## Which of the crystals that contain tellurium has the wanted density

I searched 9 crystals that contain tellurium for a density of 5.669 g/cm³, allowing 0.090 g/cm³ either way, calculating one candidate at a time with PBE in VASP 6.6.1. I already had the mean atomic mass of each candidate. The list follows.

| candidate | mean atomic mass (u) |
|---|---|
| Sb2Te2O3 (P-6m2) | 78.10 |
| SmGaTe3 (cubic perovskite) | 120.58 |
| Mg5Te2 (P3m1) | 53.82 |
| SnTe (Fd-3m) | 123.16 |
| BTe (WC type) | 69.20 |
| SiTeS (P4/mmm) | 62.58 |
| PdTe3 (Cu3Au type) | 122.30 |
| Sn2Sb2Te (P6/mmm) | 121.71 |
| Bi3Te2S (P3m1) | 152.37 |

Earlier results show that, among crystals that contain tellurium, a higher mean atomic mass mostly goes with a higher density. This guided which candidate I tried next.

For the first candidate, SnTe, I obtained 7.131 g/cm³. Since the result was too high, the next candidate needed a lower mean atomic mass. I chose Sb2Te2O3, with 78.10 u, and got 5.198 g/cm³. The result was below the target, so the next run was SmGaTe3, with its higher mean atomic mass of 120.58 u. It gave 6.497 g/cm³. The search ended with no crystal found. From the rule I followed and the values collected so far, I expected the mean atomic mass of the wanted crystal to fall between 78.10 u and 120.58 u. No candidate left untried has a mean atomic mass in that interval. Of the crystals I did compute, Sb2Te2O3 came closest, with 5.198 g/cm³.